## Adjustment of biaxial strain in the (001) plane to set the density of SmAsSe (P4/nmm)

The density of SmAsSe (P4/nmm) was to be brought to 7.39 g/cm³, within 0.01 g/cm³, by choice of the biaxial strain in the (001) plane. The runs used SevenNet-0 in SevenNet. Only the settings -3.6, -2.4, -1.2 and 0 % were available for the runs.

A first run at 0 % gave 7.11 g/cm³. So far the value had been too low. It is known that stretching a crystal usually lowers its density. On that basis -2.4 % was chosen next, and it gave 7.30 g/cm³. A linear estimate from the last two runs put the target at about -3.5 %. The run was made at -3.6 %, the nearest available, and gave 7.39 g/cm³. The result fell within the tolerance, and no further runs were needed.